At which biaxial strain in the (0001) plane does the density of CdI2 (P-3m1) come to 5.70 g/cm³, within 0.02 g/cm³? I answered this with PBE+D3(BJ) calculations in VASP 6.6.1. The settings are limited to -3, -1.5, 0, +1.5 and +3 %, so any run has to use one of them.

The first run, at +1.5 %, gave 5.61 g/cm³.

The value so far is too low. Since stretching a crystal usually lowers its density, I moved to 0 %, which gave 5.71 g/cm³. Since this lies within the tolerance, no further runs were needed. The search took two runs in total.